## Which biaxial strain in the (0001) plane gives Al2InAs3 (P3m1) the volume per atom we want

At what biaxial strain in the (0001) plane does Al2InAs3 (P3m1) reach a volume per atom of 23.57 Å³, to within 0.05 Å³? I run r2SCAN calculations in GPAW to answer that. The available runs cover -3, -2, -1 and 0 %, with nothing in between.

The first run, at 0 %, gives 24.65 Å³. The value so far is too high. Since stretching a crystal usually gives it more volume, I move to -2 %, which gives 23.93 Å³. A straight line through the last two results points to about -3.0 %. I run -3 %, the closest setting available, and it gives 23.57 Å³. This meets the target 23.57 Å³ within the tolerance, so no further runs are needed.